## Searching among sheets that contain niobium for a target work function

Among 13 sheets that contain niobium, we look for a work function of 4.99 eV, within 0.04 eV. The work function of each candidate is calculated in turn, with PBE+D3(BJ) in GPAW. Earlier calculations provide the mean nearest-neighbour distance for all candidates, listed here.

| candidate | form | mean nearest-neighbour distance (Å) |
|---|---|---|
| ScNbSe2S2 | 2 layers | 2.518 |
| NbMoS4 | single layer | 2.422 |
| NbMoSe4 | single layer | 2.551 |
| NbWSe3S | single layer | 2.493 |
| TaNb2Se6 | 2 layers | 2.563 |
| NbVSe4 | 2 layers | 2.517 |
| NbTeSe | 2 layers | 2.655 |
| NbSnSe2S2 | single layer | 2.526 |
| NbSe2 | 5 layers | 2.591 |
| NbWMo2S8 | single layer | 2.410 |
| Nb4FeSe8 | single layer | 2.500 |
| HfNb3S8 | 2 layers | 2.479 |
| NbS2 | 5 layers | 2.466 |

For sheets that contain niobium, earlier results give a useful rule: the mean nearest-neighbour distance and the work function mostly move in opposite directions, so a larger mean nearest-neighbour distance points to a smaller work function. We let this guide the search.

1. Our first calculation is for HfNb3S8, with a result of 5.40 eV.
2. That is too high, so we turn to a crystal with a larger mean nearest-neighbour distance: NbMoSe4, with 2.551 Å. It gives 5.46 eV.
3. This is a reminder that mean nearest-neighbour distance is only a guide. The result for NbMoSe4 went the wrong way, and the search goes on. To bring the result down, we pick a crystal with a larger mean nearest-neighbour distance, namely NbTeSe at 2.655 Å. The calculation gives 4.98 eV.

This result agrees with 4.99 eV within the tolerance, and the search ends with this crystal after three runs.